The question is at which pressure the density of Si5SnC4 (R3m) reaches 3.544 g/cm³, within 0.040 g/cm³. Calculations with GFN1-xTB in tblite are used to answer it. The accessible settings are limited to 0, 5, 10, 15 and 20 GPa, and the answer is therefore confined to these values.

Starting at 15 GPa, the calculation yielded 4.264 g/cm³.

Since the value so far is too high and pressure raises the density, the search continued with 5 GPa. This run gave 3.680 g/cm³.

The target was approached but not reached. The next run was therefore made further along, at 0 GPa, and it gave 3.538 g/cm³.

This result falls within the accepted tolerance around the target of 3.544 g/cm³. No further setting was tested.

For a result of exactly 3.544 g/cm³, interpolation between the runs indicates about 0.21 GPa.